For BaO2 (I4/mmm), the strain along [110] under uniaxial stress is varied until the density is within 0.004 g/cm³ of 5.696 g/cm³. All runs use r2SCAN in VASP 6.6.1. No runs are provided outside the set -1.5, -0.75, 0, +0.75 and +1.5 %.

A first calculation at +1.5 % gives 5.605 g/cm³. Value so far: too low. Physically, stretching a crystal usually lowers its density. The search therefore moves to 0 %, with the result 5.652 g/cm³.

A straight line through the last two runs reaches the target at about -1.40 %. The nearest available setting is -1.5 %, which gives 5.695 g/cm³. This is within the tolerance, and the search ends.